We ask at which biaxial strain in its plane the band gap of WMoS4 (single layer) reaches 1.471 eV, within 0.020 eV, and answer this with GFN1-xTB calculations in tblite 0.8.0. Runs are available at -0.5, 0, +0.5 and +1 % and at no other settings.

The first run, at +0.5 %, gives 1.584 eV.

Since the result is too high and one run alone does not show the direction, a second run followed at +1 %. It yields 1.480 eV.

That result lies within the tolerance, and no further runs were needed. The search took two runs in total.